Dependence of the minimum direct gap of SiO2 (Fd-3m) on strain along [001] under uniaxial stress

This section determines, by GLLB-SC calculations in GPAW 26.7.0, the strain along [001] under uniaxial stress that brings the minimum direct gap of SiO2 (Fd-3m) to 10.12 eV within 0.01 eV. Structures: relaxed with r2SCAN prior to these calculations. Runs can be performed at 0, +1.2, +2.4 and +3.6 %, and at no other setting.

The search begins at 0 %, where the value obtained is 10.16 eV. An extreme setting was used first and gave a value above the target. The search is thus confined to the settings on the opposite side, of which +2.4 % is taken next. It yields 10.07 eV. A straight line through the last two runs reaches the target at about +1.1 %. The nearest available setting is +1.2 %, which gives 10.12 eV. The deviation from 10.12 eV is within the tolerance. The search is complete after three runs.